The task was to identify, among 10 crystals that contain sodium, a crystal with a minimum direct gap of 1.47 eV ± 0.20 eV. I calculated candidates one by one using LDA (VWN) in FLEUR MaX-R8.1. The geometries come from a prior relaxation with PBEsol.

The candidates and their known mean atomic mass are as follows.

| candidate | structure | mean atomic mass (u) |
|---|---|---|
| Ba2NaBrO6 | Fm-3m | 47.35 |
| NaCl | rock salt | 29.22 |
| CsNaSe | P4/nmm | 78.29 |
| NaMgSb | P4/nmm | 56.35 |
| Na5BrCl4 | R-3m | 33.67 |
| Rb4KNaAu2O2 | P4/mmm | 82.99 |
| Na2Be2SbAs | P-6m2 | 43.45 |
| NaF | rock salt | 20.99 |
| KNaSe | P4/nmm | 47.02 |
| NaLaTi2O6 | I-42m | 35.36 |

Earlier results for crystals that contain sodium link the two properties: a higher mean atomic mass mostly means a smaller minimum direct gap. I pick the candidate accordingly. I began with NaF, whose minimum direct gap I calculated as 5.99 eV. The result is above the target. Next came CsNaSe, with a higher mean atomic mass of 78.29 u, which gave 1.39 eV. That matches the target of 1.47 eV within the tolerance, so this is the crystal I was after.